We want the pressure at which Ba2SiO4 (Pnma) has a minimum direct gap of 4.874 eV, within 0.010 eV. The calculations for this are done with PBEsol in Quantum ESPRESSO. For this question, the runs are limited to 0, 2, 4 and 8 GPa. Other settings cannot be computed here.

The first run, at 0 GPa, gives 4.850 eV. Here is what we know so far: the first run used the end of the range, and its value is too low. The remaining settings all lie on one side of it. Trying 2 GPa next, we get 4.916 eV. Neither 0 GPa nor 2 GPa gets within the tolerance, even though the target of 4.874 eV lies between their results and no setting lies between them. We take 0 GPa as the closest, with 4.850 eV. For a rough idea, a straight line between the two results meets the target at about 0.7 GPa.